## Determination of the biaxial strain in its plane yielding a specified band gap for CrFeBr6 (single layer)

A band gap of 0.96 eV, within 0.01 eV, was sought for CrFeBr6 (single layer) by varying the biaxial strain in its plane. All runs were performed with rSCAN in VASP 6.6.1. Prior to these calculations, the structures were relaxed with PBEsol. Results can be obtained at -1.6, -0.8, 0, +0.8 and +1.6 %, and at no other settings.

The first run, at 0 %, gave 1.02 eV.

The result exceeds the target. Since one run cannot indicate the direction, a further run was made at +0.8 %, which yielded 1.05 eV.

By a linear estimate, the target is reached at about −1.60 %. The run at the nearest setting, −1.6 %, yielded 0.96 eV.

The target of 0.96 eV was thus met within the tolerance, and no further runs were made.